**Finding a crystal with a given ionisation energy among films with (110) faces**

The aim of this search is to find which of 16 films with (110) faces has an ionisation energy of 8.148 eV, within 0.200 eV. The ionisation energy is calculated with PBE in CP2K for one candidate at a time. All structures entering these calculations had previously been relaxed with PBEsol.

For each candidate, the band gap is already known from earlier calculations. These values are listed below.

```
candidate,crystal structure,film,band gap (eV)
Cs2Pt3Se2S2(110),Fmm2,5.6 Å,0.263
K4NiPtH4(110),P4/mmm,5.7 Å,0.333
TaBO4(110),I4_1/amd,13.2 Å,3.380
BP(110),zinc blende,16.0 Å,0.413
V2Cd2O7(110),C2/m,16.3 Å,2.554
YScInN3(110),I4mm,7.0 Å,0.902
Mg2P2O7(110),C2/m,5.0 Å,4.499
Ta2O5(110),Cmmm,7.3 Å,2.752
GaN(110),–,"11 Å, Ga at the surface",1.564
YAl2N3(110),Cmc2_1,15.0 Å,2.196
ZnS(110),zinc blende,15.1 Å,2.372
AlP(110),–,"10 Å, P at the surface",1.024
HfSiO4(110),I4_1/amd,9.3 Å,4.461
InSb(110),zinc blende,9.2 Å,0.742
Pb5Te4Se(110),I4/mmm,9.6 Å,0.566
Sc4GaN5(110),C2/m,5.9 Å,1.060
```

The choice was guided by a trend seen in earlier results for films with (110) faces, namely that a larger band gap mostly comes with a higher ionisation energy.

The first candidate is GaN(110), and its ionisation energy comes out as 5.726 eV. With the result too low, TaBO4(110) is chosen next for its larger band gap of 3.380 eV. It gives 8.123 eV. This crystal therefore meets the target of 8.148 eV, and no further candidates need to be examined.